**Adjusting biaxial strain in its plane to reach a target ionisation energy in PbI2 (single layer)**

The aim of this series is to determine at which biaxial strain in its plane the ionisation energy of PbI2 (single layer) reaches 6.590 eV, within 0.005 eV. Calculations with TPSS in VASP are used to answer this. Only the settings -1, 0, +1 and +2 % are open to calculation in the present work.

The initial run was made at 0 % and produced 6.532 eV. This value is too low, and a single run does not show in which direction to proceed. A second run was therefore made at +1 %, giving 6.576 eV. The direction of the last step was correct, but its size was not sufficient. Proceeding further to +2 % gave 6.590 eV. The result is within the tolerance, so no further runs are required.

The following table records each of these runs in the sequence in which it was performed.

| strain (%) | ionisation energy (eV) |
|---|---|
| 0 | 6.532 |
| 1 | 6.576 |
| 2 | 6.590 |